We look for a volume per atom of 10.79 Å³, within 0.30 Å³, among 14 crystals of space group P4/mmm. Each candidate is calculated in turn with r2SCAN in VASP.

Below, the candidates are listed with their known mean atomic masses.

| candidate | mean atomic mass (u) |
|---|---|
| Al4Ni3Pd | 49 |
| NiTc | 78 |
| Sr2TiVO6 | 37 |
| MnFe2CoPt2 | 103 |
| ScNbPb2O6 | 65 |
| MgCd | 68 |
| TiNbC2 | 41 |
| HfW | 181 |
| CsLaNb2O7 | 52 |
| ScGaN2 | 36 |
| Mn4In5Ni | 85 |
| Al2RhRu | 64 |
| La2ZrPbO6 | 67 |
| AlH2F | 12 |

The choice is guided by a trend seen earlier for crystals of space group P4/mmm. Those with a higher mean atomic mass mostly show a larger volume per atom.

First calculated: Mn4In5Ni, giving 17.89 Å³. Too high, so a lower mean atomic mass is wanted next. AlH2F, with 12 u, gives 10.23 Å³. The linear estimate from the last two results is a mean atomic mass of about 17 u. The closest remaining candidate is ScGaN2 (36 u). It gives 10.59 Å³. That matches the target 10.79 Å³ within the tolerance, and the search ends after three runs.